### Crystals of space group R3m: screening by volume per atom

The aim is to find, among 12 crystals of space group R3m, one with a volume per atom of 31.682 Å³ (tolerance 0.700 Å³). Candidates are calculated one by one using PBE in GPAW 26.7.0.

The candidates and their previously known mean atomic mass are listed here.

```
candidate	mean atomic mass (u)
NbSi2B	40
NaYTeSe	80
RbK3SeS4	46
Si6GeSn	45
MgSnTeSe	87
NbGe2B	62
BaSnO2F2	54
CuBiTe2	132
In3Pd3Sn2	113
MgIrSb2	115
Ge2SnPb	118
NaBS2	24
```

The choice was guided by earlier results for crystals of space group R3m: where the mean atomic mass is higher, the volume per atom is mostly larger as well. A first calculation for CuBiTe2 returns 33.590 Å³. To bring the value down, a candidate with a lower mean atomic mass is needed. Ge2SnPb, whose mean atomic mass is 118 u, gives 31.500 Å³. That matches 31.682 Å³ closely enough, so the search stops after two runs.